# Finding the pressure that gives Si3GeO8 (C2) the wanted lattice parameter a

Which pressure gives Si3GeO8 (C2) a lattice parameter a of 6.54 Å, within 0.03 Å? Calculations with SevenNet-l3i5 in SevenNet will tell us. Before guessing, remember that the setting can only be 0, 4, 8, 12 and 16 GPa, because those are the runs we are able to do.

We start at 0 GPa and get 7.21 Å. So far the result is too high. We know that pressure usually shortens the lattice parameters. That points us to 4 GPa, which comes out at 6.85 Å. If the change were linear, the target would be at about 7.4 GPa. Nearest to that is 8 GPa, and the run there gives 6.67 Å. A straight line through the last two runs hits the target at about 10.9 GPa. The nearest available setting is 12 GPa, and there we get 6.56 Å. Here the result is inside the tolerance, and the search is done after four runs.

To keep track, the table below lists every run in the order we made them.

\begin{tabular}{lr}
\hline
pressure (GPa) & a (Å) \\
\hline
0 & 7.21 \\
4 & 6.85 \\
8 & 6.67 \\
12 & 6.56 \\
\hline
\end{tabular}